Using PET-OMAD-S in UPET 0.3.1, we went through 10 lead-doped crystals one candidate at a time, looking for one with a substitution energy of 0.65 eV, within 0.10 eV. Each candidate's distance to the site's neighbours is already available from earlier calculations, and we list these values here.

| candidate | crystal structure | defect | mean distance to neighbours (Å) |
|---|---|---|---|
| Ca2AlCd2As | P-6 | Pb-doped, cell of 36 atoms | 3.082 |
| Ti3Al5 | Pmmm | Pb-doped, cell of 32 atoms | 2.903 |
| Hf2GaSb3 | P-4m2 | Pb-doped, cell of 24 atoms | 2.961 |
| GaCuSn2O6 | R3 | Pb-doped, cell of 40 atoms | 2.414 |
| Ca3Rh4Sn13 | Pm-3n | Pb-doped, cell of 40 atoms | 3.339 |
| SrSi2 | P4_132 | Pb-doped, cell of 24 atoms | 2.668 |
| AlGa3AsP3 | Amm2 | Pb-doped, cell of 32 atoms | 2.618 |
| In2Pt | antifluorite | Pb-doped, cell of 24 atoms | 2.805 |
| PdSbS | P2_13 | Pb-doped, cell of 24 atoms | 2.699 |
| Hf2Ti6CN7 | I4/mmm | Pb-doped, cell of 32 atoms | 2.347 |

Earlier results for lead-doped crystals show that those with a larger distance to the site's neighbours mostly have a lower substitution energy, and we use this to guide the choice among them.

1. We begin with Pb-doped GaCuSn2O6, whose substitution energy comes out at 2.44 eV.
2. Being above the target, this calls for a candidate with a larger distance to the site's neighbours. Pb-doped AlGa3AsP3, at 2.618 Å, gives 2.00 eV.
3. Following a straight line through the previous two results, the target lies at a distance to the site's neighbours of about 3.244 Å. We therefore take Pb-doped Ca3Rh4Sn13, whose distance to the site's neighbours of 3.339 Å is closest among the rest, and obtain 0.05 eV.
4. Drawing a straight line through the last two points, we expect the target at a distance to the site's neighbours of roughly 3.117 Å. Pb-doped Ca2AlCd2As, at 3.082 Å, is the nearest of those remaining and gives 0.71 eV.

With 0.71 eV, Pb-doped Ca2AlCd2As lies close enough to 0.65 eV, and the search ends after four runs.